ZnS (R3m): adjusting pressure to reach a set lattice parameter a

This search aimed to find the pressure that brings the lattice parameter a of ZnS (R3m) to 3.752 Å, within 0.008 Å. All runs used PBE+D3(BJ) in VASP 6.6.1. Only the settings 0, 3, 6 and 12 GPa were available for the runs.

The first run, at 0 GPa, gave 3.800 Å.
Because pressure usually shortens the lattice parameters and the last result was too high, the next setting followed directly: 6 GPa. Its run gave 3.714 Å.
Drawing a straight line through the last two results put the target near 3.3 GPa. The closest setting we could use was 3 GPa. It gave 3.753 Å.
The value was within the tolerance, so we stopped after three runs.